Minimum optical phonon frequency of crystals of space group P3m1: search for a target value

Among 13 crystals of space group P3m1, one with a minimum optical phonon frequency of 10.4 cm⁻¹, to within 2.0 cm⁻¹, is sought. Each candidate is calculated in turn with PET-OMat-S in UPET. The table lists the mean nearest-neighbour distance of each candidate from earlier calculations.

| candidate | mean nearest-neighbour distance (Å) |
|---|---|
| In7Ni4Cu3 | 2.707 |
| NiPdGe | 2.448 |
| AlCuPt2 | 2.579 |
| MgZnO2 | 1.997 |
| Zn2Cd4Se3S3 | 2.513 |
| MgZnSe2 | 2.513 |
| Nb3Co2NiSi3 | 2.389 |
| In3BSbP3 | 2.452 |
| Zn3Hg3SeS5 | 2.427 |
| FeNi2Ir3 | 2.533 |
| Nb3VC2 | 2.155 |
| MgZn3S4 | 2.368 |
| Co2Ni3Pd | 2.476 |

Earlier data on crystals of space group P3m1 show that the minimum optical phonon frequency is mostly lower where the mean nearest-neighbour distance is larger. This holds for crystals of space group P3m1 and directs the search.

For Zn3Hg3SeS5, the first candidate, the minimum optical phonon frequency comes out as 22.1 cm⁻¹. The result exceeds the target. Zn2Cd4Se3S3, whose mean nearest-neighbour distance is larger at 2.513 Å, follows and gives 24.8 cm⁻¹. Contrary to the rule, Zn2Cd4Se3S3 leads away from the target. The mean nearest-neighbour distance alone does not decide the outcome, and the search continues. With the value too high, the next candidate is AlCuPt2, with a larger mean nearest-neighbour distance (2.579 Å). It yields 49.4 cm⁻¹. The result for AlCuPt2 moved away from the target, against the rule of thumb. So the mean nearest-neighbour distance is not all that counts, and the search goes on. With the value too high, the next candidate is In7Ni4Cu3, with a larger mean nearest-neighbour distance (2.707 Å). It yields 11.3 cm⁻¹. The search ends with this crystal, which meets the target of 10.4 cm⁻¹ after four runs.